## Screening crystals that contain nitrogen for a chosen value of effective hole mass

Which of the 11 crystals that contain nitrogen has an effective hole mass of 0.528 mₑ, within 0.030 mₑ? We calculate the effective hole mass of one candidate after another with LDA in SIESTA. The geometries were taken from an earlier relaxation with r2SCAN, a method different from the one used here.

The following table gives the band gap of every candidate, as found in earlier calculations.

```
candidate,structure,band gap (eV)
Sc2AlBN4,Pm,1.94
ZnCd5W2N8,P1,1.36
Y3AlInN5,Imm2,0.77
Al4GaP4N,Imm2,0.51
Mg2TaN3,C2/m,1.08
HfGeN2O,Cc,3.41
YSc2Al2N5,C2/m,0.65
Y2In3BN6,Cm,0.63
Y2ScInN4,Cccm,0.67
ScAl3In4N8,Pm,1.19
InAlN2,Pna2_1,1.75
```

Among crystals that contain nitrogen, a larger band gap has mostly gone together with a larger effective hole mass in earlier results. This trend, which we apply only within crystals that contain nitrogen, guides our choice. ScAl3In4N8 is calculated first, and its effective hole mass is 0.632 mₑ. The result is too high, so we pick Mg2TaN3, which has a smaller band gap of 1.08 eV. Its calculation gives 0.501 mₑ. This is the crystal we were looking for, so the search ends here after two runs.